Screening crystals that contain aluminium for a chosen minimum direct gap

Which of 13 crystals that contain aluminium has a minimum direct gap of 2.038 eV, within 0.100 eV? To answer this, we calculate the minimum direct gap of one candidate after another with PBE0@PBE in GPAW. Before these calculations, the structures were relaxed with a different method, PBEsol.

The mean atomic mass of each candidate is already known and is listed below.

```
candidate	mean atomic mass (u)
AlInB2N4 (P3m1)	27.4
AlInAs2 (P-4m2)	72.9
AlGa2InO6 (Cm)	37.7
AlNO4 (P3_221)	17.5
Ca2AlSbO6 (Fm-3m)	32.5
Al4SbAs3 (Amm2)	56.8
Al2InAsP2 (Imm2)	50.9
Sr2NbAlO6 (P4/mmm)	39.1
Al2InAsP2 (I-4m2)	50.9
Al2GaAsP2 (Cm)	43.4
AlGa4BN6 (P3m1)	33.4
Al2GaP3 (C222)	36.1
AlGa2N3 (Immm)	34.7
```

Since earlier results for crystals that contain aluminium show that a higher mean atomic mass mostly accompanies a smaller minimum direct gap, we let the mean atomic mass guide the choice. Starting with AlGa2N3, we obtain 3.366 eV. This is too high, so a crystal with a higher mean atomic mass is taken next: Al2InAsP2 (Imm2), with a mean atomic mass of 50.9 u. It gives 2.538 eV. A straight line through the last two results puts the target at a mean atomic mass of about 60.7 u. Of the remaining candidates, Al4SbAs3 comes nearest (56.8 u), and it gives 2.023 eV. The value is within the tolerance of the target, and this crystal is the one sought.